### HfSnO4 (Cmmm): the biaxial strain in the (001) plane needed for a target band gap

Target: a band gap of 2.131 eV, within 0.010 eV, for HfSnO4 (Cmmm). Setting varied: biaxial strain in the (001) plane. Method: PBE in GPAW 26.7.0. The accessible settings are limited to 0, +0.8, +1.6 and +2.4 %.

Starting at +2.4 %, the value is 2.006 eV. An extreme setting was tried first and returned a value below the target. The search continues on the one side left, with +1.6 %, which gives 2.070 eV. By a linear estimate the target lies at about +0.84 %. The run at +0.8 %, the nearest setting, gives 2.135 eV. The value falls within the tolerance, and no further runs are needed.